We search 9 crystals that contain oxygen for a minimum direct gap of 6.39 eV, allowing a tolerance of 0.20 eV. Each candidate is treated individually with Quantum ESPRESSO 7.5 at the r2SCAN level. The crystal structures entering these calculations had been optimized with LDA. Known values of mean atomic mass for the candidates are given below.

| candidate | mean atomic mass (u) |
|---|---|
| KNO3 (Pnma) | 20.22 |
| Ta2O5 (Cmmm) | 63.13 |
| BaCaZr2O6 (Amm2) | 45.59 |
| Si2CO6 (C2) | 18.24 |
| MgZnO2 (P3m1) | 30.42 |
| SiO2 (rutile) | 20.03 |
| LiLaTi2O6 (Pmm2) | 33.76 |
| BaTiO3 (cubic perovskite) | 46.64 |
| Cu2O (Pn-3m) | 47.70 |

Within crystals that contain oxygen, a higher mean atomic mass has mostly been found together with a smaller minimum direct gap in previous results, and this observation informs which candidate is examined next.

The initial candidate, LiLaTi2O6, returns a minimum direct gap of 2.73 eV. The result being too low, the search proceeds to Si2CO6, whose mean atomic mass of 18.24 u is lower. It returns 7.26 eV. From a straight line through the last two results, a mean atomic mass of about 21.22 u is expected to meet the target. The remaining candidate nearest to this is KNO3, at 20.22 u, giving 3.37 eV. This result is too low, so a crystal with a lower mean atomic mass is chosen next: SiO2, with a mean atomic mass of 20.03 u. It gives 6.27 eV. This identifies the crystal sought, and no further candidates need to be examined.